This section follows a search for the biaxial strain in the (0001) plane at which the density of CdS (wurtzite) equals 4.727 g/cm³ within 0.006 g/cm³, using PBE in VASP 6.6.1. Runs exist for -2.4, -1.6, -0.8 and 0 % and for no other settings, so the question has to be answered on this grid.

At 0 %, the starting point, the result is 4.594 g/cm³. As stretching a crystal usually lowers its density, and the present value is too low, the search moves towards -1.6 %. With this setting we obtain 4.679 g/cm³. Drawing a straight line through the last two results, we expect the target near -2.50 %. We run the closest available setting, -2.4 %, and obtain 4.723 g/cm³. This agrees with the target within the tolerance, which concludes the search.